## Search over share of Ga replaced by Al for a prescribed lattice parameter b of Ga4AsP3 (Amm2)

At which share of Ga replaced by Al does Ga4AsP3 (Amm2) attain a lattice parameter b of 7.8893 Å, within a tolerance of 0.0020 Å? Calculations with PBE in GPAW 26.7.0 are used to answer this. Runs can be carried out at 0, 25, 50, 75 and 100 % only.

The search begins at 50 %, where the result is 7.8972 Å.

The result lies above the target. To establish which way the value moves, a further run is made at 25 %. It yields 7.9074 Å.

On a linear estimate from the last two runs, the target lies near 69 %. The closest setting available is 75 %, and the result there is 7.8885 Å.

The deviation from 7.8893 Å is within the tolerance. The search is therefore complete after three runs.